### Searching crystals that contain copper for a wanted bulk modulus

We are looking for a crystal among 12 crystals that contain copper whose bulk modulus is 120 GPa to within 2 GPa. The bulk modulus is calculated for one candidate after another, using PET-OMAD-S in UPET.

The following table gives, for each candidate, the formation energy found in earlier calculations.

| candidate | structure | formation energy (eV/atom) |
|---|---|---|
| InCuAgPd | P3m1 | 0.005 |
| Al3Cu | I4/mmm | -0.027 |
| SrCuP | P6_3/mmc | -0.854 |
| AlCuTe2 | R-3m | -0.143 |
| AlInCu2Te4 | I-4 | -0.243 |
| AlGaCu | Pmmm | -0.007 |
| Al6Cu2Rh | P2/m | -0.266 |
| CuAgAs2S2 | Pmn2_1 | -0.111 |
| Al3Cu | P-3m1 | -0.032 |
| Al6Cu2Ir | P2/m | -0.249 |
| CuW | P4/nmm | 0.303 |
| Cu3PS4 | Pm | -0.224 |

Earlier results for crystals that contain copper show that those with a higher formation energy mostly have a higher bulk modulus. We used this to guide our choice of candidates.

1. The first candidate is Al3Cu (P-3m1), and its bulk modulus comes out as 87 GPa.
2. We need to bring the value up, so the next crystal should have a higher formation energy. We pick CuW (0.303 eV/atom) and get 215 GPa.
3. A straight line through the last two results puts the target at a formation energy of about 0.054 eV/atom. Of the candidates left, InCuAgPd comes nearest, with 0.005 eV/atom, and it gives 115 GPa.

At this point the search comes to an end. The rule and the results so far call for a formation energy between 0.005 eV/atom and 0.303 eV/atom, but every candidate still untried lies outside that range. The closest value obtained was 115 GPa, for InCuAgPd.